Biaxial strain in the (100) plane needed for a chosen volume per atom in Ce3ZrO8 (C2/m)

The aim here is to find the biaxial strain in the (100) plane at which Ce3ZrO8 (C2/m) has a volume per atom of 12.958 Å³, to within 0.020 Å³. The runs were done with PET-OMat-S in UPET 0.3.1. Bear in mind that we can only look at -1.5, -0.75, 0, +0.75 and +1.5 %, since those are the settings for which runs can be done here.

A first calculation at +0.75 % yields 13.049 Å³.

The value so far is too high. Since stretching a crystal usually gives it more volume, the next setting to try is 0 %, which gives 12.971 Å³. That meets the target within the tolerance, which ends the search after two runs.